Among 8 crystals of two elements, one with a maximum atomic spin moment of 3.89 μB, within 0.07 μB, is sought. Calculations use MGGAC in VASP, one candidate per run. Crystal structures were relaxed beforehand with PBEsol.

The candidates and their densities of states near the Fermi level, from earlier calculations:

```
candidate    structure  DOS within 0.2 eV of the Fermi level (states/eV per atom)
Nb2Co7            C2/m                                                       1.00
MnFe         CsCl type                                                       0.77
CrNi5             Cmmm                                                       0.85
MnRu         CsCl type                                                       0.49
MnCo         CsCl type                                                       0.75
YCo2       cubic Laves                                                       0.72
MnNi         CsCl type                                                       0.41
CrPt5             Cmmm                                                       1.01
```

Among crystals of two elements, a higher density of states near the Fermi level has mostly gone with a smaller maximum atomic spin moment in earlier results. The search uses this to choose candidates.

1. The first candidate is CrPt5, with a maximum atomic spin moment of 3.12 μB.
2. CrNi5 follows, chosen for its lower density of states near the Fermi level of 0.85 states/eV per atom. Result: 2.49 μB.
3. For CrNi5, the result departs from the target despite its density of states near the Fermi level. The search goes on. To raise the value, MnRu (density of states near the Fermi level 0.49 states/eV per atom, so lower) is tried: 3.45 μB.
4. The result is below target. Next is MnNi, with a lower density of states near the Fermi level of 0.41 states/eV per atom, giving 3.86 μB.

The target is met within the tolerance, and this crystal ends the search.